Which of 13 crystals of space group R-3m reaches a transverse speed of sound of 4.173 km/s within 0.100 km/s? We answer this by calculating each candidate in turn with PET-OMat-S in UPET 0.3.1. Each candidate already has a calculated mean nearest-neighbour distance, shown in the table.

| candidate | mean nearest-neighbour distance (Å) |
|---|---|
| LiScS2 | 2.605 |
| HfAu3 | 2.862 |
| LiScTe2 | 2.958 |
| Ge2TeSe | 2.890 |
| Li5BrCl4 | 2.601 |
| Al2Cu2Ag | 2.609 |
| InAlN2 | 2.155 |
| Zn2CrAl3S8 | 2.371 |
| SrGaAg2 | 2.866 |
| IrRuSi4 | 2.460 |
| InFe6Si | 2.390 |
| Sr3Mn2O8 | 1.886 |
| VGeN2 | 2.130 |

Earlier results for crystals of space group R-3m show that those with a larger mean nearest-neighbour distance mostly have a lower transverse speed of sound. This guides the choice of candidates.

1. For Li5BrCl4, the first candidate, we obtain a transverse speed of sound of 2.820 km/s.
2. The result falls short of the target. We therefore pick VGeN2, whose mean nearest-neighbour distance is smaller at 2.130 Å, and obtain 4.171 km/s.

That matches the target of 4.173 km/s, and the search stops after two runs.